The density of TaNb4N5 (Amm2) should come to 9.82 g/cm³, within 0.02 g/cm³. I searched for the biaxial strain in the (001) plane that does this, using PBEsol in VASP 6.6.1. We can only run it at -1.6, -0.8, 0, +0.8 and +1.6 %.

First I tried 0 %. The result was 9.71 g/cm³.

We are too low at this point. It is known that stretching a crystal usually lowers its density. That points to -1.6 %, which gives 9.93 g/cm³.

A linear estimate from the last two runs puts the target near -0.80 %. I used -0.8 %, the closest setting available. The result was 9.82 g/cm³.

This lies within the tolerance of the target. The search took three runs.

Below is each run I described, in the same order.

\begin{tabular}{lr}
\hline
strain (\%) & density (g/cm³) \\
\hline
0 & 9.71 \\
-1.6 & 9.93 \\
-0.8 & 9.82 \\
\hline
\end{tabular}